Strain along [001] under uniaxial stress needed for a given minimum direct gap in ZrSi2Ge4SnO16 (Cm)

For ZrSi2Ge4SnO16 (Cm), the aim is to locate the strain along [001] under uniaxial stress at which the minimum direct gap equals 2.892 eV within 0.007 eV. The runs below were done with r2SCAN in VASP. Calculations for this entry are available only at -2.4, -1.6, -0.8 and 0 %.

A first calculation at -2.4 % returns 2.989 eV. Too high at the extreme setting, so the next run moves inward. At -1.6 % the result is 2.938 eV. A linear estimate from the last two results puts the target near -0.88 %, so the next run is at -0.8 %, the closest setting available, and gives 2.893 eV. This meets the target of 2.892 eV within the tolerance, and the search is complete.